# A target estimated Vickers hardness among crystals that contain gallium

Which of 15 crystals that contain gallium has an estimated Vickers hardness of 5.2 GPa, within 0.4 GPa? We calculated the estimated Vickers hardness for one candidate at a time with SevenNet-0+D3(BJ) in SevenNet.

From earlier calculations, the candidates have the following bulk moduli:

| candidate | bulk modulus (GPa) |
|---|---|
| GaN (wurtzite) | 186.76 |
| AlGaInP3 (Cm) | 80.92 |
| AlGa3In2N6 (P3m1) | 168.92 |
| AlGa3In2N6 (P31m) | 171.98 |
| AlGa2InSbAs3 (P3m1) | 54.32 |
| AlGa3Sb2As2 (P3m1) | 54.97 |
| Ga5As4P (R3m) | 67.19 |
| Ga2BP3 (Pm) | 91.55 |
| Al3Ga4As7 (C2) | 68.44 |
| Al3Ga4As7 (P1) | 68.44 |
| GaIn4Sb3As2 (Cm) | 45.25 |
| Al2Ga2InP5 (Imm2) | 81.76 |
| AlGaIn2Sb4 (R3m) | 44.72 |
| Ga4SbAsP2 (Pmm2) | 70.00 |
| AlGa4As5 (R3m) | 66.34 |

Among earlier results for crystals that contain gallium, those with a higher bulk modulus mostly have a higher estimated Vickers hardness, which guides the choice here.

For AlGa3In2N6 (P3m1), the first candidate, the estimated Vickers hardness is 11.0 GPa.

That is too high, so next is a crystal with a lower bulk modulus: Ga2BP3, at 91.55 GPa. It gives 5.0 GPa.

That identifies the crystal sought, and no further candidates are needed.